I want to know at which share of Te replaced by S the ionisation energy of GeTe (single layer) reaches 5.09 eV, within 0.06 eV. I answer this with PBE0@PBE calculations in GPAW 26.7.0. The crystal structures were relaxed beforehand with PBE, not with the method used here. The available runs cover 0, 16.7, 50 and 100 % and nothing in between.

The first run, at 100 %, gives 5.94 eV.

My first run used a setting at one end of the available range, and the value came out too high. That left only the settings on one side. I ran 16.7 % next, and it gave 4.86 eV.

By a linear estimate from the last two runs, the target lies near 34 %. I run the closest available setting, 50 %, and get 5.06 eV.

This result meets the target within the tolerance, and three runs were enough.

I list the runs below in the same order as I carried them out.

<table>
<tr><th>share replaced (%)</th><th>ionisation energy (eV)</th></tr>
<tr><td>100</td><td>5.94</td></tr>
<tr><td>16.7</td><td>4.86</td></tr>
<tr><td>50</td><td>5.06</td></tr>
</table>